Finding the share of Hf replaced by Ta that gives HfB2 (P6/mmm) a specified mean nearest-neighbour distance

The task is to find the share of Hf replaced by Ta at which the mean nearest-neighbour distance of HfB2 (P6/mmm) reaches 1.9999 Å, within 0.0020 Å. This is answered by calculations with PBEsol in VASP. The settings for which runs can be made are limited to 0, 25, 50, 75 and 100 %. Values between or beyond these cannot be calculated.

A first run is made at 0 %. It gives 2.0354 Å. The first run, at the extreme setting, gave a value that was too high, which leaves only one direction open. The run at 50 % comes next and yields 2.0086 Å. The straight line through the two most recent results meets the target at roughly 66 %. At 75 %, the nearest setting available, the result is 2.0001 Å. This is within the tolerance, and the search ends here.